Among 11 crystals that contain sulfur, one with a maximum zone-centre phonon frequency without LO shift of 373.8 cm⁻¹ within 7.0 cm⁻¹ is sought. PET-OMat-S+D3(BJ) calculations in UPET 0.3.1, one candidate at a time. Below are the volumes per atom of all candidates, as calculated earlier.

| candidate | structure | volume per atom (Å³) |
|---|---|---|
| Zn5Te3S2 | R3m | 24.61 |
| Al8Se5S3 | P3m1 | 23.26 |
| ZnHg2SeS2 | P3m1 | 24.75 |
| HfSeS | P2/m | 23.01 |
| TiSn2S6 | P-3m1 | 21.35 |
| ZrS3 | P2_1/m | 20.15 |
| Zn3Cd3Te4S2 | Pm | 28.08 |
| Al5CuS8 | F-43m | 17.30 |
| ZrHf3SeS7 | Cm | 21.98 |
| Hf2TeSeS2 | Pm | 24.30 |
| Hf2Se3S | P3m1 | 23.60 |

For crystals that contain sulfur, earlier results link a larger volume per atom mostly to a lower maximum zone-centre phonon frequency without LO shift. The choice of candidates follows this. For ZrS3, the first candidate, maximum zone-centre phonon frequency without LO shift is 517.8 cm⁻¹. The value is above the target, so the next candidate has a larger volume per atom. This is ZnHg2SeS2 (24.75 Å³), which gives 287.5 cm⁻¹. By a straight line through the last two results, the target lies near a volume per atom of 23.03 Å³. HfSeS, at 23.01 Å³, comes nearest and gives 313.6 cm⁻¹. Since the target is undershot, the next candidate is TiSn2S6, whose volume per atom is smaller at 21.35 Å³, and it returns 371.1 cm⁻¹. This crystal is the one looked for, and the search ends here.